**Which of the crystals of two elements has the wanted density**

Problem: which of 12 crystals of two elements has a density of 16.1 g/cm³, to within 0.5 g/cm³? We calculate the density with PBE in VASP, one candidate at a time.

The table lists the mean atomic mass of the candidates, which is known in advance.

```
candidate    structure  mean atomic mass (u)
Mo3Si            Im-3m                 78.98
Ge3Sn2           Pm-3m                 91.06
Bi4O             Im-3m                170.38
Ga2As5            Cmmm                 73.44
Be4Se3           P-62m                 38.99
CsGe3       Cu3Au type                 87.70
TaSb           WC type                151.35
Ga3Sb            Im-3m                 82.73
Be2S              Pnma                 16.69
InRu2      cubic Laves                105.65
Si2P3            Pm-3m                 29.82
AuRe2           I4/mmm                189.80
```

Previous results for crystals of two elements indicate that the density is mostly higher when the mean atomic mass is higher. That helps us choose among the candidates.

Our first candidate, InRu2, gives 10.5 g/cm³.

As the value falls short of the target, the next candidate is chosen with a higher mean atomic mass. This is TaSb (151.35 u), which yields 16.0 g/cm³.

So this is the crystal we were looking for.